Biaxial strain in the (001) plane needed for a chosen minimum direct gap in Ba2TiSnO6 (Fm-3m)

Target: a minimum direct gap of 3.00 eV for Ba2TiSnO6 (Fm-3m), within 0.01 eV. I vary the biaxial strain in the (001) plane and calculate with PBE, using GPAW. Structural relaxation was done separately, with PBEsol. I can only run the calculation at -0.8, 0, +0.8 and +1.6 %.

First run, at 0 %: 3.10 eV. The result is too high. With only one point I do not know which way to move, so I run +0.8 %: 2.99 eV. That is within the tolerance, so I stop here.